We sought the pressure at which the lattice parameter c of CsW3O9 (P6/mmm) reaches 3.812 Å, within 0.003 Å, using PBEsol calculations in VASP. Runs can be carried out only at 0, 2.5, 5, 7.5 and 10 GPa, with no intermediate settings.

At 0 GPa, the initial run returns 3.826 Å. It is known that pressure usually shortens the lattice parameters. As the value reached so far is too high, the search moves to the side this points to, where 5 GPa gives 3.800 Å. From a straight line through the last two points, the target should lie at roughly 2.7 GPa. The run at 2.5 GPa, the nearest setting available, yields 3.813 Å. The value is within the tolerance, which ends the search.